We want to know at which biaxial strain in the (010) plane the volume per atom of GaInN2 (Cm) comes to 13.492 Å³, allowing a deviation of 0.020 Å³. Calculations with MACE-MPA-0 in MACE 0.3.16 give the answer. The runs can only be made at the following settings: -2.25, -1.5, -0.75 and 0 %.

As a starting point, we take 0 %. The result is 13.761 Å³. At this point the value is too high. It is known that stretching a crystal usually gives it more volume, so the search moves to -1.5 %. The result there is 13.502 Å³. Since this is close enough to 13.492 Å³, the search is complete.